The aim is an electron affinity of 3.67 eV (tolerance 0.03 eV) for CdHgTeSe (P3m1), to be reached by varying the thickness of a film with (11-20) faces. Calculations use PBE in GPAW. The accessible settings are restricted to 4.5, 6.8, 9.1 and 11.4 Å.

The first run, at 11.4 Å, gives 4.38 eV. The opening run at the edge of the range produced a value that is too high. With one side excluded, the search continues at 6.8 Å, which yields 4.10 eV. The result moved toward the target without reaching it. A run further on, at 4.5 Å, returns 3.69 eV. The search is complete after three runs, since this value matches the target within the tolerance.